Screening crystals that contain silicon by volume per atom

The goal is a volume per atom of 11.147 Å³, within 0.600 Å³. There are 12 crystals that contain silicon to choose from, and each is calculated with PBEsol in VASP 6.6.1 only when needed. Below, the known mean atomic mass of each candidate is listed:

```
candidate           mean atomic mass (u)
Mg2SiSnN4 (Ama2)                   31.43
Si4Ge2SnC (Pm)                     48.54
Zr2ZnCuSi4 (P-4m2)                 52.96
ZrSi2O (Cmmm)                      40.85
SiGe2Pb (R3m)                      95.14
ZrTiMo2Si4 (Pmm2)                  55.42
CaLiSiHO4 (P2_1)                   17.51
Cu2SiO4 (spinel)                   31.31
MoSi2C3 (P6_3mc)                   31.36
HfTi2TaSi4 (Pmmm)                  70.94
Si3Ge5Pb2 (I-4m2)                  86.18
W3MoSi5Ge3 (P4mm)                  83.82
```

To pick the next candidate, we use a trend seen in earlier results for crystals that contain silicon: a higher mean atomic mass mostly comes with a larger volume per atom.

The first candidate is Zr2ZnCuSi4, with a volume per atom of 15.318 Å³. Too high. A lower mean atomic mass is needed, so Mg2SiSnN4 (31.43 u) is next, giving 12.230 Å³. From a linear estimate based on the last two results, the target lies near a mean atomic mass of 23.88 u. We take CaLiSiHO4 (17.51 u) and get 10.674 Å³. The search among the candidates therefore ends with this crystal, whose result lies within the tolerance.